We search 13 crystals of space group P2_1/m for one with a Young's modulus of 174 GPa, within 20 GPa, and calculate the Young's modulus with PBE in the unnamed plane-wave code for one candidate at a time. For each candidate, the volume per atom is already known from earlier calculations:

| candidate | volume per atom (Å³) |
|---|---|
| Ti2NiRuSi2 | 13.9 |
| Ti2CoNiSi2 | 13.1 |
| Ti2NiIrSi2 | 14.0 |
| WMoO6 | 14.5 |
| Sb2Te2Se | 33.1 |
| Ba2Cd2BiAsF2 | 25.8 |
| Sb2Te2S | 33.0 |
| HfTi2N3 | 10.4 |
| Ge2SiN4 | 12.0 |
| BeAl2O4 | 10.6 |
| Y2Si2O7 | 13.2 |
| ZrTa3C4 | 11.6 |
| NiPd2IrGe2 | 14.9 |

The choice follows a trend from earlier results for crystals of space group P2_1/m: where the volume per atom is larger, the Young's modulus is mostly lower.

The search begins with HfTi2N3. Its Young's modulus is 412 GPa.

Too high. We therefore turn to Ba2Cd2BiAsF2, whose volume per atom is larger at 25.8 Å³, and obtain 49 GPa.

The last value lies below the target, so the next candidate needs a smaller volume per atom. We choose NiPd2IrGe2 (14.9 Å³), which gives 116 GPa.

The result is too low, so we move to a crystal with a smaller volume per atom: ZrTa3C4, with 11.6 Å³. It gives 494 GPa.

By linear estimate from the last two results, the target lies near a volume per atom of 14.4 Å³. The closest remaining candidate, WMoO6 at 14.5 Å³, gives 176 GPa.

This crystal meets the criterion, and the search closes.